### Finding the pressure at which Cs2CdSnBr5Cl (Amm2) has the density we want

Which pressure brings the density of Cs2CdSnBr5Cl (Amm2) to 4.97 g/cm³? We accept anything within 0.04 g/cm³. To find out, we run PBEsol in GPAW. The catch is that runs exist for 0, 2, 4 and 6 GPa and for nothing in between.

We start at 0 GPa. The result is 4.45 g/cm³. The value came out too low. What we know is that pressure raises the density. So 4 GPa is the sensible next step. It gives 4.99 g/cm³. This is close enough to 4.97 g/cm³. We are done, after two runs.